**Setting the effective hole mass of Zr2HfTiO8 (Pm) by strain along [100] under uniaxial stress**

Sought here is the strain along [100] under uniaxial stress at which Zr2HfTiO8 (Pm) attains an effective hole mass of 2.97 mₑ, within 0.01 mₑ, as calculated with PBE in CP2K 2026.2. Calculations can only be run at 0, +1.2, +2.4 and +3.6 %.

A first run at 0 % results in 2.99 mₑ.

A value that is too high, from a first run at an extreme setting, leaves settings on one side only. Next in line was +2.4 %, which gave 2.87 mₑ.

Since the results at 0 % and +2.4 % bracket the target, +1.2 % is tried next and gives 2.93 mₑ.

Neither 0 % nor +1.2 % comes within the tolerance, although their results enclose 2.97 mₑ and no setting lies between them. Of the two, 0 % is closer, with 2.99 mₑ. Interpolating linearly gives about +0.4 % as the point where 2.97 mₑ would be reached.